Crystals of space group Pmm2 that contain iodine: selection by lattice parameter b

For 9 crystals of space group Pmm2 that contain iodine, the question is which one reaches a lattice parameter b of 4.725 Å within 0.070 Å. One candidate after another is calculated with MACE-MPA-0, using MACE. The table below gives the mean atomic mass of each candidate, which is available in advance.

\begin{tabular}{lr}
\hline
candidate & mean atomic mass (u) \\
\hline
CaCdAsI & 89 \\
SrHgPI & 112 \\
SrCaPI & 71 \\
MgZnPI & 62 \\
CaMgAsI & 67 \\
MgCoPI & 60 \\
BaZnAsI & 101 \\
CaZnAsI & 77 \\
MgNiPI & 60 \\
\hline
\end{tabular}

Among crystals of space group Pmm2 that contain iodine, a higher mean atomic mass has mostly gone with a larger lattice parameter b in earlier results. The choice of candidate follows this.

The search starts with SrHgPI, whose lattice parameter b is found to be 6.131 Å. The value is above the target. Moving to a lower mean atomic mass, the search turns to CaZnAsI (77 u), which gives 4.698 Å. In total two runs were needed to find the crystal that was looked for.